Question: at which pressure does the lattice parameter a of Sn3As4 (P-43m) reach 5.796 Å, within 0.006 Å? The answer is obtained from MACE-MPA-0+D3(BJ) calculations in MACE 0.3.16. Calculations are available only at 0, 1, 2 and 3 GPa.

The search begins at 1 GPa with a result of 5.751 Å.
The result is too low. The next setting, 0 GPa, was taken on the side indicated by the fact that pressure usually shortens the lattice parameters. It gave 5.793 Å.
This satisfies the tolerance for the target value 5.796 Å, and the search ends after two runs.